Which of 13 crystals of three elements has an effective electron mass of 0.289 mₑ, within 0.020 mₑ? To find out, we calculate the effective electron mass with PBEsol in FLEUR for one candidate after another. The structures used here are not relaxed with the same method. They were relaxed earlier with PBE. The minimum direct gap of each candidate is known from earlier calculations and is listed below.

```
candidate,minimum direct gap (eV)
B4P3N (P-43m),0.474
Na4LiF5 (I4/mmm),5.980
Mg4CdO5 (Immm),2.597
PbClF (P6_3/mmc),3.518
MgHgS2 (P3m1),0.658
ZnHg2Te3 (C2),0.836
NaInTe2 (I4/mcm),0.715
CsSrI3 (cubic perovskite),3.738
NaAgTe (P4/nmm),0.327
LuTlO2 (R-3m),1.404
Zn2CdSe3 (P3m1),0.576
TiGeO3 (cubic perovskite),2.075
Sr4Sb2O (I4/mmm),1.082
```

The choice is guided by what earlier results show for crystals of three elements: where the minimum direct gap is larger, the effective electron mass is mostly larger as well.

For the first candidate, Zn2CdSe3, the effective electron mass comes out as 0.063 mₑ.

The value lies below the target. The next candidate, Mg4CdO5, has a larger minimum direct gap of 2.597 eV and yields 0.299 mₑ.

This is the crystal we were looking for, and the search ends here.